Al2Ga3As4P (R3m): finding the strain along [0001] under uniaxial stress that gives the wanted transverse strain

Goal for Al2Ga3As4P (R3m): find the strain along [0001] under uniaxial stress that gives a transverse strain of 0.199 %, to within 0.040 %. Runs are done in VASP at the PBE level. Runs can be done only at -2, -1, +1 and +2 %.

At -2 % the result is 0.391 %.

A crystal that is stretched in one direction usually shrinks across it. With the value too high, that points to -1 % as the next setting. Result: 0.189 %.

Close enough to 0.199 %. Stopped after two runs.